# A computational search of crystals that contain silver for a specified density

We search 12 crystals that contain silver for one with a density of 6.005 g/cm³ to within 0.200 g/cm³, computing each candidate in turn with SevenNet-0 in SevenNet. The mean atomic mass of each candidate is already known and listed below.

| candidate | structure | mean atomic mass (u) |
|---|---|---|
| CoAg | R-3m | 83.4 |
| In2Ag2Au3Sn2 | Imm2 | 141.5 |
| Ba2Cu3AgO4 | C2/m | 63.7 |
| NiCu7Ag2Pt2 | Pmmm | 92.5 |
| AgHgO | half-Heusler | 108.2 |
| In8NiAg3 | P422 | 108.4 |
| CuAgSi4Sb6 | Cm | 84.5 |
| Li2MgCdAg4 | R-3m | 72.8 |
| InAgAu2Sn | P3m1 | 147.1 |
| Ag2Te | I4/mmm | 114.4 |
| LuNiAg2O4 | C2/m | 64.2 |
| AgW3 | Fm-3m | 164.8 |

The choice of the next candidate follows a trend seen in earlier results for crystals that contain silver: a higher mean atomic mass mostly accompanies a higher density. First, InAgAu2Sn is calculated, yielding 10.842 g/cm³. The value is too high. Next comes NiCu7Ag2Pt2, with a lower mean atomic mass of 92.5 u, giving 11.513 g/cm³. The result for NiCu7Ag2Pt2 moved away from the target, against the rule of thumb, so mean atomic mass does not account for everything. To lower the result, the search moves to a lower mean atomic mass with Ba2Cu3AgO4 (63.7 u), which gives 5.967 g/cm³. After three runs, this crystal is identified as the one sought.